## Which of the films that contain germanium came closest to the wanted ionisation energy

In this example we had 13 films that contain germanium and wanted to find one with an ionisation energy of 8.384 eV, within 0.200 eV. We calculated the ionisation energy with PBEsol in the unnamed plane-wave code, one candidate at a time.

Earlier calculations had given us the band gap for each candidate. The table below lists them.

| candidate | crystal structure | film | band gap (eV) |
|---|---|---|---|
| Ge3SnTe2Se2(010) | Cm | 4.1 Å | 0.760 |
| Ge2BiSbTe5(010) | Cm | 12.1 Å | 0.504 |
| Sc2GeTe3Se(010) | Imm2 | 11.6 Å | 0.269 |
| GeSnSeS(11-20) | R3m | 4.0 Å | 1.094 |
| GeSn4Te2S3(010) | R3m | 4.2 Å | 1.121 |
| Ge2SnO6(001) | C2/c | 5.3 Å | 1.318 |
| Si2GeSn(11-20) | P3m1 | 4.1 Å, H-capped | 2.717 |
| GeO2(0001) | P3_221 | 19.0 Å | 3.354 |
| SiGeO4(110) | C222_1 | 5.0 Å | 4.307 |
| GeSnSb2Te5(010) | Cm | 12.2 Å | 0.489 |
| ZnGeO3(001) | Pnma | 7.5 Å | 1.412 |
| Ge2SnC3(010) | Imm2 | 10.0 Å, H-capped | 1.841 |
| CdGeAsP(11-20) | R3m | 8.1 Å | 0.203 |

Among films that contain germanium, a larger band gap had mostly gone together with a higher ionisation energy in earlier results. This pattern helped us decide which candidate to try. As the first candidate we took Sc2GeTe3Se(010). The result was 4.605 eV. Since the value was too low, the next candidate needed a larger band gap. We took Si2GeSn(11-20) (2.717 eV), which gave 5.443 eV. The last value was too low, so we looked for a larger band gap. With 4.307 eV, SiGeO4(110) fit, and it gave 8.464 eV. Its result fell within the tolerance of the target, and we ended the search after three runs.